## Setting the pressure to get the target density for OsO2 (rutile)

The question was what pressure brings the density of OsO2 (rutile) to 11.503 g/cm³, give or take 0.010 g/cm³. I searched for the answer with PBE in GPAW 26.7.0. Runs are possible only at 0, 2.5, 5 and 7.5 GPa.

I began with 0 GPa, which gave 11.404 g/cm³. The value so far was too low. Since pressure raises the density, I knew which side to go to, and the next run at 5 GPa gave 11.606 g/cm³. A linear estimate from the two latest runs gives about 2.5 GPa. The nearest available setting is 2.5 GPa, and there the result was 11.507 g/cm³. This meets the target of 11.503 g/cm³ within the tolerance, and I ended the search after three runs.

The table below collects the runs described above, in the order in which I made them.

```
pressure (GPa),density (g/cm³)
0,11.404
5,11.606
2.5,11.507
```